Selecting one of the crystals that contain arsenic by its volume per atom

Which of 10 crystals that contain arsenic has a volume per atom of 17.96 Å³, within 0.50 Å³? To answer this, we calculate the volume per atom of one candidate after another with SevenNet-0 in SevenNet. The mean atomic mass of each candidate is already known and is listed below.

```
candidate,structure,mean atomic mass (u)
In4As3P,Amm2,89.4
Ga7As2P3N2,Cm,54.2
V6As5P,P-62m,59.3
AlGa3As2N2,Fmm2,51.8
Y2Si3As4O3,P-42_1m,50.8
MgSnAs2,I-42d,73.2
CuAsF4,R-3m,35.7
Al2AsP,P-4m2,40.0
Ga5InAs5P,P1,72.4
Mg3AsN,Pm-3m,32.4
```

The choice is guided by a tendency seen in earlier results for crystals that contain arsenic: a higher mean atomic mass mostly goes with a larger volume per atom.

The first candidate is Ga5InAs5P. Its volume per atom comes out as 24.09 Å³. The result exceeds the target. We therefore turn to AlGa3As2N2, whose mean atomic mass is lower at 51.8 u, and obtain 16.92 Å³. Joining the last two results by a straight line, we expect the target at a mean atomic mass of roughly 54.8 u. Among the candidates left, Ga7As2P3N2 (54.2 u) is nearest, and its result is 18.89 Å³. Consider what the calculations have established. By the guiding rule and the values already obtained, the sought crystal ought to have a mean atomic mass lying between 51.8 u and 54.2 u. Among the candidates not yet examined, none does. The search therefore finds no crystal, and the nearest result remains 18.89 Å³ for Ga7As2P3N2.